The aim is to find, among 11 crystals of three elements, a crystal whose minimum direct gap is 1.901 eV to within 0.060 eV. Candidates are calculated one after another using WC in Quantum ESPRESSO 7.5. All calculations start from geometries previously relaxed with PBE+D3(BJ).

For all candidates, the mean atomic mass is available in advance, as follows.

```
candidate  structure  mean atomic mass (u)
PbBi6Te10       R-3m                161.00
MgCdCl4         C2/m                 46.42
LaBiO3          Pmm2                 79.18
ScBiO3          Pmm2                 60.39
HfSeS         P2_1/m                 96.51
Ga2SeS          P3m1                 62.62
WSeS            P3m1                 98.29
ZrPCl           P3m1                 52.55
In2SeS          P3m1                 85.17
GaInSe2        P-6m2                 85.62
GaInS2         P-6m2                 62.17
```

Among crystals of three elements, a higher mean atomic mass has in earlier results mostly gone together with a smaller minimum direct gap. The search makes use of this tendency.

The first result, for GaInS2, is 0.846 eV. The result is too low, so a crystal with a lower mean atomic mass is taken next: MgCdCl4, with a mean atomic mass of 46.42 u. It gives 3.957 eV. On a linear estimate from the last two results, a mean atomic mass of roughly 56.83 u is required. The nearest remaining candidate is ScBiO3, at 60.39 u, which yields 1.133 eV. A linear estimate places the target at a mean atomic mass of about 56.59 u. The closest remaining choice, ZrPCl with 52.55 u, returns 1.865 eV. This candidate satisfies the target within the tolerance, which completes the search after four runs.